In this exercise, the pressure is varied until the volume per atom of SiGe (zinc blende) lies within 0.06 Å³ of 20.58 Å³. The volume per atom is calculated with r2SCAN in VASP. The settings that can be run are 0, 1.5, 3, 4.5 and 6 GPa, and nothing in between.

At 4.5 GPa, the first run gives 20.30 Å³.

So far the result is too low, and it is known that pressure lowers the volume per atom. The search therefore continues with 1.5 GPa and obtains 20.94 Å³.

A straight line through the last two runs reaches the target at about 3.2 GPa. The nearest available setting is 3 GPa, which gives 20.61 Å³.

So the answer is 3 GPa, where the value is 20.61 Å³. It took three runs to reach 20.58 Å³.